The aim was to find, among 12 crystals of two elements, a crystal with an estimated Vickers hardness of 7.1 GPa within 0.1 GPa. Calculations used r2SCAN in VASP, one candidate after another. Earlier calculations give the mean nearest-neighbour distance of every candidate. These values are listed below.

```
candidate	structure	mean nearest-neighbour distance (Å)
Si5Sn3	Amm2	2.474
SiGe	R-3m	2.396
InAs	wurtzite	2.643
AlP	wurtzite	2.367
Si3Ge	P-4m2	2.371
GaAs	wurtzite	2.451
Si3Ge	Fmm2	2.362
Si3Ge5	Amm2	2.400
Si3Sn	C2/m	2.405
GaN	P4_2/mnm	1.920
SiGe7	Amm2	2.430
InN	zinc blende	2.167
```

For crystals of two elements, earlier results show that the estimated Vickers hardness is mostly lower where the mean nearest-neighbour distance is larger. The search made use of this.

Si5Sn3 was calculated first. It gives 6.5 GPa. The result falls short of the target. Si3Sn, with its smaller mean nearest-neighbour distance of 2.405 Å, gives 8.1 GPa. A linear estimate places the target near a mean nearest-neighbour distance of 2.448 Å. The closest remaining candidate is GaAs, with 2.451 Å, which gives 7.1 GPa. This is the crystal that was sought.